The question is which of 12 crystals that contain sulfur reaches a minimum direct gap of 2.779 eV to within 0.100 eV. Candidates are calculated one after another with r2SCAN in VASP. No relaxation was performed at this stage. The structures had already been relaxed with PBE. Below is the known mean atomic mass of every candidate.

| candidate | mean atomic mass (u) |
|---|---|
| SrSnS3 (Pnma) | 61 |
| ZnS (R3m) | 49 |
| Mg5Se2S3 (R3m) | 38 |
| Pb6SeS5 (P-3m1) | 124 |
| SiS2 (I-42d) | 31 |
| TiP2S6 (Fdd2) | 34 |
| InAgS2 (I-42d) | 72 |
| LiAgSO4 (P6_3) | 30 |
| Rb2LaLuS4 (C2/m) | 77 |
| ZnSO4 (F-43m) | 27 |
| Cd3Hg2SeS4 (R3m) | 95 |
| In4Te3S (Cmmm) | 109 |

The choice is guided by earlier results for crystals that contain sulfur: in most of them, a higher mean atomic mass is accompanied by a smaller minimum direct gap.

InAgS2 is calculated first, giving a minimum direct gap of 0.711 eV. Too low. Moving to a lower mean atomic mass, the search takes ZnSO4, whose mean atomic mass is 27 u, and obtains 4.927 eV. On a linear estimate the target corresponds to a mean atomic mass of about 50 u. Among those left, ZnS lies closest with 49 u. Its result is 2.593 eV. Linear estimate from the last two results: a mean atomic mass of about 47 u. The closest candidate left is Mg5Se2S3, at 38 u, which gives 3.284 eV. No crystal was found to meet the target of 2.779 eV. According to the rule governing the search and the values obtained so far, the required mean atomic mass lies between 38 u and 49 u, and none of the untried candidates lies within that span. Closest recorded value: 2.593 eV, for ZnS.